## Electron affinity of films that contain titanium: locating a target value

Problem: which of 13 films that contain titanium has an electron affinity of 3.17 eV, within 0.08 eV? The electron affinity is calculated with PBEsol in VASP, one candidate at a time.

Earlier calculations give the band gap for each candidate, as listed below.

```
candidate	crystal structure	film	band gap (eV)
MgTi2O5(001)	Cmcm	5.0 Å	2.7
TiGeO4(100)	Pmn2_1	4.4 Å	0.9
TiMoN2O2(001)	C2/m	18.9 Å	1.3
BaSrHfTiO6(100)	I-4	8.5 Å	2.8
TiSiN2O(010)	Cc	5.8 Å	2.0
SrTiO3(100)	I4/mcm	8.2 Å	2.4
Rb2TiCl6(111)	Fm-3m	17.1 Å	2.2
TiSiGeC(11-20)	P3m1	7.3 Å	0.4
BaSrZrTiO6(100)	I-4	11.4 Å	2.8
Ti3V2O10(001)	–	7 Å, V at the surface	0.2
TiPtGe(110)	half-Heusler	12.5 Å	0.2
TiSnO4(100)	I-4m2	5.8 Å	2.2
TiCoBi(110)	half-Heusler	8.4 Å	0.2
```

The choice is guided by earlier results for films that contain titanium: in these, a larger band gap mostly comes with a smaller electron affinity.

First candidate: Rb2TiCl6(111), with 4.46 eV. Since the value exceeds the target, we move to a larger band gap and take BaSrHfTiO6(100), whose band gap is 2.8 eV. The result is 3.21 eV. This is the crystal that was looked for. The search took two runs.